# Progress on matching a set shear modulus among crystals of space group Cm

Using SevenNet-l3i5 in SevenNet, we searched among 13 crystals of space group Cm for one whose shear modulus is 171.8 GPa, allowing a deviation of 5.0 GPa, and calculated the candidates one by one.

Previous calculations provide the volume per atom for all candidates, which are summarised in the table that follows.

| candidate | volume per atom (Å³) |
|---|---|
| AlGaInAs3 | 25.61 |
| NbW2C3 | 10.81 |
| Ga5InSb3P3 | 25.75 |
| Mg2Sn2SeS3 | 22.68 |
| Zn3CuO4 | 12.30 |
| CoNiCu2 | 11.26 |
| ZrHf3Si8 | 16.52 |
| Sc4AlGa3In2N10 | 11.05 |
| In8SbN7 | 18.06 |
| Zn4CdCuO6 | 13.04 |
| Mg4Zn3O7 | 9.88 |
| Si4Ge5Sn | 23.16 |
| ZrHfTa4Nb6N12 | 11.03 |

The selection was guided by the trend seen earlier for crystals of space group Cm, in which a larger volume per atom mostly comes with a lower shear modulus.

1. The search opened with Mg2Sn2SeS3, which gave 18.8 GPa.
2. As that fell short of the target, NbW2C3 followed, a crystal with a smaller volume per atom (10.81 Å³), and it gave 168.8 GPa.

That matches the target of 171.8 GPa, and the search was complete.